Determination of the shear strain between [110] and [001] that gives SiGe (zinc blende) a specified band gap

The task is to determine the shear strain between [110] and [001] at which the band gap of SiGe (zinc blende) reaches 0.499 eV, within 0.010 eV. This is addressed by calculations with AM05 in SIESTA. Calculations are available only at the following settings: 0, +1.12, +2.25 and +3.38 %.

An initial run is made at 0 % and gives 0.626 eV. The opening run was placed at the end of the range and returned a value above the target. This leaves candidate settings on one side only. The run at +1.12 % follows and yields 0.572 eV. Drawing a straight line through the two most recent results gives an estimate of about +2.6 %. At +2.25 %, the nearest setting available, the value is 0.505 eV. This is within the tolerance of the target, and the search ends.